We searched for the pressure that brought the lattice parameter a of MgAg (CsCl type) to 3.18 Å, within 0.01 Å, using PET-OMAD-S calculations performed with UPET 0.3.1. The grid of settings comprised 0, 2, 4, 6 and 8 GPa only.

A first calculation was made at 0 GPa and gave 3.28 Å. The run so far had given a value that was too high. The next setting, 4 GPa, was taken on the side indicated because pressure usually shortens the lattice parameters. It yielded 3.22 Å.

A linear estimate from the last two runs placed the target near 6.7 GPa, so the next run was made at 6 GPa, the closest available setting. It gave 3.20 Å. The straight line through the previous two runs crossed the target at about 8.0 GPa. At 8 GPa, the setting nearest to this, the value was 3.18 Å. With this result inside the tolerance, the search ended.

In the order of execution, the runs described in this section were as follows.

```
pressure (GPa),a (Å)
0,3.28
4,3.22
6,3.20
8,3.18
```